This section determines the share of Ga replaced by Al required for Ga4As3P (Amm2) to reach a mean nearest-neighbour distance of 2.405 Å within 0.001 Å. All runs were performed in VASP at the PBEsol level. Only the settings 0, 12.5, 50, 87.5 and 100 % can be used for the runs.

Starting at 12.5 % gave 2.407 Å. The value exceeds the target, and with a single point the direction of change is unknown. A second calculation at 50 % gave 2.412 Å. As the value moved away from the target, a setting on the opposite side, 0 %, was tried next, yielding 2.405 Å. This is within the tolerance of the target, and the search was ended after three runs.